We look for a crystal with a lattice parameter a of 5.800 Å, allowing 0.060 Å, among 9 crystals with the antifluorite structure. One candidate at a time is calculated with LDA in VASP. The following table gives the known mean atomic mass of every candidate.

```
candidate  mean atomic mass (u)
Mg2Zn                      38.0
In2Au                     142.2
Mg2Si                      25.6
Li2O                       10.0
In2Pt                     141.6
Mg2Pb                      85.3
Hg2Sn                     173.3
Li2S                       15.3
Be2Si                      15.4
```

To choose among the candidates, we use what earlier results for crystals with the antifluorite structure show: a higher mean atomic mass mostly comes with a larger lattice parameter a.

The first calculation, for Mg2Si, gives a lattice parameter a of 6.269 Å. Because this is too high, we try Li2O, which has a lower mean atomic mass (10.0 u), and obtain 4.503 Å. Joining the last two results by a straight line, the target falls at a mean atomic mass of roughly 21.5 u. Among those left, Be2Si with 15.4 u is nearest, and its result is 5.224 Å. After three runs, the search ends without a match. The results so far and the rule that guided the search place the wanted crystal at a mean atomic mass between 15.4 u and 25.6 u, yet none of the untried candidates falls in that range. The closest result was that of Mg2Si, at 6.269 Å.